The density of states near the Fermi level of TaNb2CN2 (Imm2) is to be brought to 0.30 states/eV per atom, within 0.01 states/eV per atom, by adjusting the biaxial strain in the (001) plane. All runs use PBEsol in VASP 6.6.1. Only the settings -3, -1.5, 0, +1.5 and +3 % are accessible to the calculations.

The search begins at −1.5 %, which gives 0.34 states/eV per atom. The value exceeds the target, and one run alone does not indicate the direction of change. A second run at 0 % yields 0.36 states/eV per atom. A linear estimate from the last two results places the target near −4.5 %. At −3 %, the closest setting available, the value is 0.30 states/eV per atom. The target is thereby reached within the tolerance, which ends the search after a total of three runs.